# Matching a wanted density within crystals that contain vanadium

The task is to find, among 9 crystals that contain vanadium, a crystal with a density of 6.33 g/cm³ to within 0.07 g/cm³. Each candidate is calculated in turn with rev-vdW-DF2 in VASP.

The mean atomic mass is already known for every candidate and is listed in the table below.

```
candidate          mean atomic mass (u)
ZrVSe2S2 (P-3m1)                   60.7
HfVSnSe6 (P3m1)                    91.3
VCo (CsCl type)                    54.9
NbVTe2Se2 (P-6m2)                  92.8
ZrVSnSe6 (P3m1)                    81.6
V3SnSe8 (P-3m1)                    75.3
VFeS2F2 (Pmm2)                     34.8
VWMo2S8 (Imm2)                     56.9
V4Te6SeS (P3m1)                    90.0
```

Among crystals that contain vanadium, a higher mean atomic mass has mostly gone with a higher density in earlier results, which helped direct the search.

Starting with NbVTe2Se2, the calculated density is 6.58 g/cm³. The result is above the target, so V4Te6SeS, with a lower mean atomic mass of 90.0 u, is calculated next and gives 6.35 g/cm³. That places it within the tolerance, and the search concludes after two runs.